Crystals that contain gallium: matching a target effective electron mass

Among 13 crystals that contain gallium, one with an effective electron mass of 0.171 mₑ is sought. The tolerance is 0.020 mₑ. Candidates are calculated one after the other with r2SCAN+D4 in the unnamed plane-wave code.

For each candidate, the band gap is known from previous calculations. The table collects these values.

| candidate | structure | band gap (eV) |
|---|---|---|
| Al2GaSbAs2 | P3m1 | 0.4 |
| AlGaS3 | R3c | 2.1 |
| GaAuS2 | I-42d | 0.4 |
| MgAlGaSe4 | I-4 | 3.0 |
| Al2Ga2SiO8 | C2/m | 4.5 |
| LuGaO3 | R-3 | 4.5 |
| Be2GaCuS4 | I-42m | 2.5 |
| Al2GaInO6 | R3 | 4.1 |
| AlGaTeS2 | Cc | 2.4 |
| Ga3InSe4 | P2_1/m | 1.2 |
| Al4GaAsP4 | R3m | 1.7 |
| Ga2TeSe | P-6m2 | 0.7 |
| AlGa3As2P2 | P-1 | 0.7 |

Earlier results cover crystals that contain gallium. In them, a larger effective electron mass usually accompanies a larger band gap. That trend guides which candidate comes next. The search starts with Al2GaSbAs2. The result is 0.083 mₑ. The value falls short. A larger band gap should help. Al4GaAsP4 has 1.7 eV and gives 0.329 mₑ. Too high. The next pick is Ga2TeSe, whose band gap is smaller, at 0.7 eV. The result is 0.133 mₑ. That is too low. The next candidate has a larger band gap. It is Ga3InSe4, with a band gap of 1.2 eV. It gives 0.144 mₑ. The search ends without a match. The results so far and the search rule put the wanted band gap between 1.2 eV and 1.7 eV. No untried candidate falls in that range. The closest result came from Ga3InSe4, at 0.144 mₑ. The search took four runs.